Which of the crystals of three elements has the band gap we want

Let's search 11 crystals of three elements for one whose band gap comes to 1.423 eV, within 0.200 eV, calculating one candidate at a time with HSE06@PBE in GPAW. One thing to keep in mind is that the structures were relaxed beforehand with a different method, PBEsol.

Each candidate comes with a known mean atomic mass:

| candidate | structure | mean atomic mass (u) |
|---|---|---|
| BaZn2F6 | P-3m1 | 42.45 |
| SrSO3 | P2_1/m | 33.54 |
| Tl2MoO6 | P-31m | 66.74 |
| Sb2TeS2 | I4_1md | 87.05 |
| CdPb4S5 | P-6m2 | 110.15 |
| Sr3PN | Pm-3m | 61.57 |
| K6ZnS4 | P6_3mc | 38.93 |
| MgSiO3 | Imm2 | 20.08 |
| Ga3In5P8 | C2 | 64.44 |
| GeSiC2 | Cm | 31.18 |
| Ba4PtO6 | R-3c | 76.40 |

We can lean on earlier results here. For crystals of three elements, a higher mean atomic mass mostly comes with a smaller band gap.

Our first calculation is for BaZn2F6, which comes to 6.061 eV. The result exceeds the target, and the search turns to a higher mean atomic mass. The choice is CdPb4S5, at 110.15 u, which yields 0.604 eV. The result lies below the target. The next candidate therefore has a lower mean atomic mass, namely Sb2TeS2 at 87.05 u, and gives 1.512 eV. So the search is over, since this crystal is the one being looked for.